### Determination of the share of Si replaced by Ge at which W2MoSi6 (C222) attains a target lattice parameter c

Target: a lattice parameter c of 6.721 Å (tolerance 0.008 Å) for W2MoSi6 (C222), adjusted through the share of Si replaced by Ge. Method: PET-MAD-S 1.6, UPET. Within this data set, the setting takes the values 0, 16.7, 50, 83.3 and 100 % only.

A first run was made at 100 %. It gives 6.758 Å. A value that is too high at the very end of the range leaves only the settings on one side to be tried, and the search accordingly moved to 50 %, where the result was 6.678 Å. A linear estimate based on the last two runs gives about 77 %. Of the available settings, 83.3 % is closest. It yields 6.725 Å. The result agrees with the target of 6.721 Å within the tolerance, so no further runs were made.